Among 9 crystals of space group Pmm2 that contain nitrogen, we look for one whose Debye temperature equals 748.70 K within 10.00 K. VASP 6.6.1 calculates the Debye temperature at the PBEsol level for one candidate at a time. Earlier calculations give the volume per atom of each candidate, as listed below.

```
candidate   volume per atom (Å³)
TaMoN2                     10.29
ZrHfTi2N4                  10.47
TiWN2                       9.70
CrMoN2                      8.92
HfTi2MoN4                   9.92
AlIn3N4                    14.08
Sc3Al2InN6                 10.55
In4SbP2N                   24.29
AlGaPN                     15.07
```

Earlier results for crystals of space group Pmm2 that contain nitrogen show that a larger volume per atom mostly goes with a lower Debye temperature. This guides the choice of the next candidate.

The search begins with HfTi2MoN4. Its Debye temperature comes out at 662.35 K. The value undershoots, so we select CrMoN2, whose volume per atom of 8.92 Å³ is smaller. This gives 790.15 K. From the last two results, a linear estimate gives a volume per atom of about 9.24 Å³. The closest candidate left is TiWN2 (9.70 Å³), which gives 746.52 K. This crystal fits the target of 748.70 K, and the search stops here.